Among 13 films with (001) faces that contain titanium, one with a density of states near the Fermi level of 1.73 states/eV per atom (tolerance 0.05 states/eV per atom) is sought. Each candidate is calculated in turn at the PBE level in VASP 6.6.1.

Values of mean nearest-neighbour distance for each candidate, from earlier calculations, are listed below.

| candidate | crystal structure | film | mean nearest-neighbour distance (Å) |
|---|---|---|---|
| TiNi4Si2Ge(001) | – | 12 Å, Ti at the surface | 2.31 |
| TiB(001) | Pnma | 6.8 Å | 2.01 |
| Ti2W7(001) | – | 14 Å, Ti at the surface | 2.73 |
| TiSiGe(001) | C2/c | 4.4 Å | 2.53 |
| TiTa2Si6(001) | C222 | 6.6 Å | 2.58 |
| TiMo(001) | – | 10 Å, Ti at the surface | 2.57 |
| Ti3Al2Cu(001) | P2/m | 6.8 Å | 2.62 |
| Ti3Te4(001) | C2/m | 18.6 Å | 2.71 |
| TiN(001) | rock salt | 17.0 Å | 2.09 |
| Ti4NbN5(001) | Immm | 15.2 Å | 2.07 |
| Ti2Ag(001) | I4/mmm | 12.1 Å | 2.86 |
| Ti(001) | fcc | 8.2 Å | 2.76 |
| Ti2NbN3(001) | Immm | 18.3 Å | 2.11 |

Among films with (001) faces that contain titanium, a larger mean nearest-neighbour distance has mostly been found together with a higher density of states near the Fermi level in earlier results. This trend is used to select candidates.

The first candidate is TiB(001). Its density of states near the Fermi level comes out as 0.82 states/eV per atom. Since the value is below the target, Ti3Al2Cu(001) is chosen next for its larger mean nearest-neighbour distance of 2.62 Å. It yields 1.34 states/eV per atom. The result falls short of the target. The next candidate has a larger mean nearest-neighbour distance: Ti2Ag(001) (2.86 Å), which gives 1.69 states/eV per atom. This is the required crystal. The search is complete after three runs.